## The biaxial strain in the (001) plane needed for a given minimum direct gap of BP (zinc blende)

Calculations with r2SCAN+D3(BJ)-ATM in the unnamed code are used to find at which biaxial strain in the (001) plane the minimum direct gap of BP (zinc blende) equals 3.35 eV, within 0.02 eV. Calculations are available only at 0, +0.75, +1.5 and +2.25 %.

The search begins at 0 %, which gives 3.62 eV. At the first setting, which lies at the edge of the range, the value was too high. The search continues on the only side left, with +0.75 %, and the result is 3.48 eV. The last two runs, joined by a straight line, point to about +1.45 %. The nearest setting on offer is +1.5 %. It gives 3.35 eV. That is close enough to the target of 3.35 eV, and the search stops here.